### Tuning the mean nearest-neighbour distance of VW2MoSi8 (P2/m) by biaxial strain in the (010) plane

The aim was to find the biaxial strain in the (010) plane at which the mean nearest-neighbour distance of VW2MoSi8 (P2/m) came to 2.5433 Å, within 0.0040 Å. The runs used r2SCAN in VASP. Only a fixed set of settings was available for the simulations: -2, -1, 0, +1 and +2 %.

The first run, at 0 %, gave 2.5650 Å. With the current value too high, the search drew on a basic fact: stretching a crystal usually moves its atoms apart. Following it, the next run was made at -2 % and gave 2.5163 Å. The last two runs, joined by a straight line, pointed to roughly -0.9 %. At -1 %, the closest setting on offer, the result was 2.5417 Å. This matched 2.5433 Å closely enough, and the search was complete.